**Finding the share of Ba replaced by Ca that sets the refractive index of Ba3SrNb2O9 (P-3m1)**

The aim is to find the share of Ba replaced by Ca at which Ba3SrNb2O9 (P-3m1) has a refractive index of 2.047 within 0.007, using r2SCAN+D3(BJ) calculations in the unnamed plane-wave code. Runs are available only at 0, 33.3, 66.7 and 100 %.

The search starts at 66.7 %, where the value is 1.926.

Too low, but one run gives no direction. A second run at 0 % yields 2.065.

The target falls between 0 % and 66.7 %. A run at 33.3 % gives 2.046.

This meets the target of 2.047 within the allowed deviation. No further runs are needed.

Interpolation gives about 31.5 % as the setting for exactly 2.047.

The following table gives every run in the sequence in which it was carried out.

| share replaced (%) | long-wavelength refractive index |
|---|---|
| 66.7 | 1.926 |
| 0 | 2.065 |
| 33.3 | 2.046 |